Which biaxial strain in the (001) plane brings the mean nearest-neighbour distance of Co2NiRuSi8 (P2/m) to 2.3126 Å, within 0.0006 Å? PBEsol calculations in VASP give the answer. Settings are limited to -1, -0.5, 0, +0.5 and +1 %.

A first run at 0 % yields 2.3060 Å. The current result is too low. This points to +0.5 %, because stretching a crystal usually moves its atoms apart, and the run at +0.5 % gives 2.3090 Å. Drawing a straight line through the last two results puts the target near +1.10 %. The closest available setting is +1 %, which gives 2.3125 Å. That is close enough to the target of 2.3126 Å, and the search stops after three runs.